GaInTeSe (P-6m2): control of the volume per atom by variation of the biaxial strain in the (0001) plane

Calculations with PBE+D3(BJ), performed in GPAW 26.7.0, are used to find the biaxial strain in the (0001) plane that brings the volume per atom of GaInTeSe (P-6m2) to 29.49 Å³ within 0.04 Å³. Only the settings -0.5, 0, +0.5 and +1 % could be sampled in the runs.

At 0 %, a value of 29.57 Å³ is obtained. It is known that stretching a crystal usually gives it more volume. With the value so far too high, −0.5 % was therefore calculated next, giving 29.39 Å³. Between the neighbouring settings −0.5 % and 0 %, the calculated values enclose the target of 29.49 Å³, yet neither is close enough to it. Of the two, 0 % is closer, giving 29.57 Å³. The target is estimated by linear interpolation to be reached near −0.22 %.